For W3MoO12 (I4mm), the biaxial strain in the (100) plane giving a mean nearest-neighbour distance of 1.8283 Å within 0.0005 Å is searched for, using PBEsol as implemented in VASP 6.6.1. The settings considered here are restricted to -1.5, -0.75, 0, +0.75 and +1.5 %.

At 0 %, a value of 1.8260 Å is obtained. It is known that stretching a crystal usually moves its atoms apart. With the current value too low, the calculation was therefore repeated at +1.5 %, which yielded 1.8304 Å.

A straight line through the last two runs reaches the target at about +0.78 %. The nearest available setting, +0.75 %, gives 1.8284 Å. With this value, the target of 1.8283 Å is met within the tolerance, so the search was ended after three runs.